The question addressed here is which of 15 crystals that contain iodine has a Grüneisen parameter of 1.29, within 0.04. The Grüneisen parameter is calculated with PET-OMAD-S in UPET for one candidate at a time.

For each of the candidates, the formation energy is known from previous calculations, as summarised in the table that follows.

<table>
<tr><th>candidate</th><th>formation energy (eV/atom)</th></tr>
<tr><td>Rb4IBr3 (Pm-3m)</td><td>−1.77</td></tr>
<tr><td>CuI (zinc blende)</td><td>−0.25</td></tr>
<tr><td>CsRb2I3 (P-3m1)</td><td>−1.61</td></tr>
<tr><td>Cs2RbI3 (P-3m1)</td><td>−1.64</td></tr>
<tr><td>Na4IBr3 (Pm-3m)</td><td>−1.57</td></tr>
<tr><td>K4ICl3 (Pm-3m)</td><td>−1.84</td></tr>
<tr><td>Ca2AsI (R-3m)</td><td>−1.49</td></tr>
<tr><td>Ba2PI (R-3m)</td><td>−1.48</td></tr>
<tr><td>Ag2HgI4 (P-42m)</td><td>−0.37</td></tr>
<tr><td>CuI (wurtzite)</td><td>−0.25</td></tr>
<tr><td>KNa3I4 (Pm-3m)</td><td>−1.41</td></tr>
<tr><td>Rb4I3Br (Pm-3m)</td><td>−1.65</td></tr>
<tr><td>Na4I3Br (Pm-3m)</td><td>−1.43</td></tr>
<tr><td>Mg2PI (R-3m)</td><td>−0.83</td></tr>
<tr><td>Cu3AgI4 (P-43m)</td><td>−0.25</td></tr>
</table>

For crystals that contain iodine, earlier results indicate that a higher formation energy mostly comes with a smaller Grüneisen parameter. This relation is used to direct the search.

The search begins with Na4IBr3, whose Grüneisen parameter comes out as 1.67.

The result is too high, so a candidate with a higher formation energy is needed, and Mg2PI, at −0.83 eV/atom, gives 1.71.

The outcome for Mg2PI goes against the rule of thumb, since it lies further from the target, and so the formation energy cannot be all that matters. The search carries on. With the value too high, the next choice is CuI (zinc blende), which has a higher formation energy of −0.25 eV/atom and gives 1.25.

It follows that this is the crystal being looked for, found after three runs.